This section searches 12 crystals that contain oxygen for a crystal with a shear modulus of 47.3 GPa, allowing a deviation of 3.0 GPa. Calculations with MACE-MPA-0+D3(BJ) in MACE are carried out for one candidate after another. For each candidate, the formation energy has already been calculated. These values are given in the table that follows.

```json
[
  {"candidate": "KLiTa2O6", "structure": "Cmmm", "formation energy (eV/atom)": -2.8157},
  {"candidate": "LaSc2RuO6", "structure": "R3", "formation energy (eV/atom)": -2.8984},
  {"candidate": "K8SeO3", "structure": "Pm-3m", "formation energy (eV/atom)": -1.1258},
  {"candidate": "AgSO3", "structure": "P2_1/m", "formation energy (eV/atom)": -0.7275},
  {"candidate": "Mg2Zn4GaIn3O12", "structure": "Pm", "formation energy (eV/atom)": -1.8395},
  {"candidate": "LuYO3", "structure": "P2_1/m", "formation energy (eV/atom)": -3.8074},
  {"candidate": "NaNbO3", "structure": "R-3", "formation energy (eV/atom)": -2.6149},
  {"candidate": "PbZrO3", "structure": "cubic perovskite", "formation energy (eV/atom)": -2.5920},
  {"candidate": "Ce3SnO8", "structure": "C2/m", "formation energy (eV/atom)": -3.1489},
  {"candidate": "ZnCdSnO4", "structure": "Pmma", "formation energy (eV/atom)": -1.6150},
  {"candidate": "ZrHfGe2O8", "structure": "I-4", "formation energy (eV/atom)": -2.8195},
  {"candidate": "SiO2", "structure": "Fd-3m", "formation energy (eV/atom)": -2.9616}
]
```

Earlier results for crystals that contain oxygen indicate that the formation energy and the shear modulus mostly move in opposite directions. Candidates with a higher formation energy are therefore expected to have a lower shear modulus. The calculation for KLiTa2O6, the first candidate, gives 102.2 GPa. The value exceeds the target. The next choice is AgSO3, which has a higher formation energy of -0.7275 eV/atom, and the calculation gives 16.6 GPa. A straight line fitted to the previous two results reaches the target at a formation energy of about -1.4764 eV/atom. Of those not yet calculated, ZnCdSnO4 (-1.6150 eV/atom) comes nearest and yields 46.4 GPa. That result is within the tolerance, so this is the crystal that was sought.